### Search among crystals that contain strontium for a given density

This memo covers a search through 10 crystals that contain strontium for a density of 4.8 g/cm³, with a tolerance of 0.1 g/cm³. I run PBE calculations in Quantum ESPRESSO on one candidate at a time. The table below gives the known mean atomic mass of each candidate.

```
candidate,structure,mean atomic mass (u)
Sr2HfPbO6,Pmm2,65.69
SrZrHfPbO6,F-43m,66.05
Sr2SnPbO6,I4/m,59.71
SrCaF4,P4/mmm,33.95
SrSnO3,Pnma,50.87
Ba2SrSn3O9,P-3m1,57.49
BaSrTi2O6,Pm,41.67
Sr3CaF8,Pm-3m,37.91
SrMgZnN2,P2/m,41.06
SrLiLaHf3O9,P3m1,60.86
```

Among crystals that contain strontium, a higher mean atomic mass has mostly gone with a higher density in earlier results, so I chose the next candidate on that basis. The first calculation, for Sr2HfPbO6, gives a density of 7.2 g/cm³. Since the result is above the target, I picked a crystal with a lower mean atomic mass: BaSrTi2O6, at 41.67 u. It gives 5.4 g/cm³. Above the target, so next comes SrCaF4, whose mean atomic mass is lower at 33.95 u. It gives 3.7 g/cm³. A linear estimate from the last two results points to a mean atomic mass near 38.95 u. The closest remaining crystal is Sr3CaF8, at 37.91 u, which gives 3.9 g/cm³. That is too low, so the next candidate should have a higher mean atomic mass. I chose SrMgZnN2, whose mean atomic mass is 41.06 u. It gives 4.8 g/cm³. The result meets the target value 4.8 g/cm³, so this is the crystal I was looking for.